For Cu2WS4 (single layer), we looked for the biaxial strain in its plane at which the electron affinity was 4.18 eV, give or take 0.01 eV. We ran WC in Quantum ESPRESSO at one setting after another. Before these calculations, the crystal structures had been relaxed with r2SCAN. We could only run calculations at 0, +1, +2 and +4 %, so we limited the search to these settings.

The first run, at 0 %, gave 4.08 eV. We had started at one end of the range, and the result there was already too low. Because no setting lay further out on that side, the search could only continue in the other direction. The next run used +1 % and returned 4.13 eV. We drew a straight line through the last two results. It crossed the target at about +2.0 %, so we ran the nearest available setting, +2 %, and got 4.18 eV. That was close enough, and the search ended here.